ZnS (zinc blende): adjusting the share of Zn replaced by Hg to match a given isotopically pure lattice thermal conductivity at 300 K

In this exercise we ask at which share of Zn replaced by Hg the isotopically pure lattice thermal conductivity at 300 K of ZnS (zinc blende) reaches 4.85 W/(m K), within 0.80 W/(m K). We answer it with PET-OMat-S calculations in UPET. For this exercise, a calculation can be done at 0, 25, 50 and 75 %, but not in between or beyond these values.

Run one is at 75 % and yields 1.03 W/(m K). We began at one end of the range and got a value below the target. The search can only continue in one direction now. Trying 50 % gives 2.92 W/(m K). Using a linear estimate through the last two points gives about 24 %. The nearest setting is 25 %, and there the value is 4.85 W/(m K). The result falls within the tolerance, so the search is finished after three runs.